## Finding the strain along [001] under uniaxial stress that gives PtS (P4_2/mmc) a target band gap

We looked for the strain along [001] under uniaxial stress that brings the band gap of PtS (P4_2/mmc) to 0.61 eV (tolerance 0.01 eV), calculating with LDA in FLEUR. Relaxation of the structures had been done with PBEsol ahead of these runs. Only -2.25, -1.5, -0.75 and 0 % can be used as settings for the runs.

Starting at 0 %, we obtain 0.49 eV.
Starting from an extreme setting gave a value below the target. That leaves only the settings on one side, and -0.75 % comes next, at 0.54 eV.
Drawing a straight line through the last two results suggests about -1.80 %. The nearest setting we can use is -1.5 %, giving 0.58 eV.
The last two points, joined by a straight line, meet the target at about -2.06 %. We used -2.25 %, the nearest setting, which gives 0.63 eV.
The search ends without a match. The results for -2.25 % and -1.5 %, which are neighbours, bracket 0.61 eV, yet both fall outside the tolerance. -2.25 % comes closest with 0.63 eV. Linear interpolation puts the target at about -1.95 %.